# A crystal with a chosen minimum direct gap among crystals that contain platinum

There are 10 crystals that contain platinum to choose from. We want one with a minimum direct gap of 0.384 eV, give or take 0.030 eV. We calculate one candidate at a time with LDA in FLEUR. The crystal structures were relaxed with PBE+D3(BJ) before these calculations. The following table lists the mean atomic mass of the candidates, which is already known.

| candidate | structure | mean atomic mass (u) |
|---|---|---|
| PtSnS4 | P3m1 | 73.67 |
| ZrPtS4 | P3m1 | 69.09 |
| HfPtS4 | P2/m | 83.64 |
| PtO2 | CdI2 type | 75.69 |
| Pt2SnS6 | P-3m1 | 77.91 |
| ZrPtSe4 | P2/c | 100.36 |
| HfPtSe2S2 | P2/m | 99.27 |
| PtSO | R3m | 81.05 |
| PtSnSe2S2 | P2/m | 89.31 |
| Pt2SnS6 | P-31m | 77.91 |

For crystals that contain platinum, earlier results show that the mean atomic mass and the minimum direct gap mostly move in opposite ways. So a higher mean atomic mass points to a smaller minimum direct gap. I chose candidates with this in mind.

For PtO2, the first candidate, we get 1.845 eV.

Since the result is too high, we look for a higher mean atomic mass. ZrPtSe4 has 100.36 u. Its result is 0.382 eV.

This result is within the tolerance, so the search is over. This is the crystal we wanted.